Locating the biaxial strain in the (100) plane at which Pb3O4 (Pbam) attains a prescribed static permittivity

Calculations with PBEsol in the unnamed plane-wave code are used to determine the biaxial strain in the (100) plane at which Pb3O4 (Pbam) attains a static permittivity of 27.20, to within 0.09. The search is confined to the settings -1.5, -0.75, 0, +0.75 and +1.5 %, since these are the only ones at which a run can be made.

The search opens with a run at 0 %, which gives 26.71. This is too low, and since a single run does not show which way to go, a second run is made at +0.75 %. It gives 27.17. This meets the target 27.20 within the tolerance, which concludes the search after two runs.